## Search for the share of Ge replaced by Zr that gives SiGe3O8 (P2/m) the wanted lattice parameter c

Calculations with PBEsol (VASP) were used to establish which share of Ge replaced by Zr brings the lattice parameter c of SiGe3O8 (P2/m) to 8.8909 Å, with a tolerance of 0.0600 Å. Runs are restricted to 0, 33.3, 66.7 and 100 %.

The first run, at 33.3 %, gives 9.0304 Å. This is above the target, and since a single run does not show which direction to take, a second run follows at 100 %, giving 9.4239 Å. A straight line through the last two runs reaches the target at about 10 %. The nearest available setting is 0 %, which gives 8.7498 Å. Although 8.8909 Å falls between the results for the neighbouring settings 0 % and 33.3 %, neither comes within the tolerance. Of the two, 33.3 % is closer, giving 9.0304 Å. Interpolating linearly between them places the target at about 17 %.